## Locating a crystal with a given volume per atom among crystals of space group P1

Using CP2K 2026.2 with PBE, we calculate the volume per atom of 13 crystals of space group P1, one at a time, looking for a value of 30.7 Å³ within 1.0 Å³.

The following table gives the known mean atomic mass for each candidate.

```
candidate	mean atomic mass (u)
NaLi7HfO6	23.07
SiGeSO3	30.13
CsRbSb4S8	68.71
CsSrBr3	92.05
ZrSnTeS3	72.29
TaNbP2	83.95
Si2AsP3O14	22.40
ZrHfTi2O8	41.12
Si3GeSeN4O	30.79
TaNbSb2O10	48.38
PtPb3P2	146.44
HfSn3TeSe2S5	81.71
ZrHfSe2S2	81.96
```

Earlier results for crystals of space group P1 show that those with a higher mean atomic mass mostly have a larger volume per atom, and we use this to guide the choice.

1. We start with Si2AsP3O14. Its volume per atom is calculated to be 10.1 Å³.
2. The value lies below the target, and the next choice is therefore CsSrBr3, with a higher mean atomic mass of 92.05 u. Its result is 43.9 Å³.
3. A linear estimate from the last two results suggests a mean atomic mass of about 64.85 u. Among those left, CsRbSb4S8 is nearest, with 68.71 u. Its result is 30.3 Å³.

That is within the tolerance, so the search ends here after three runs.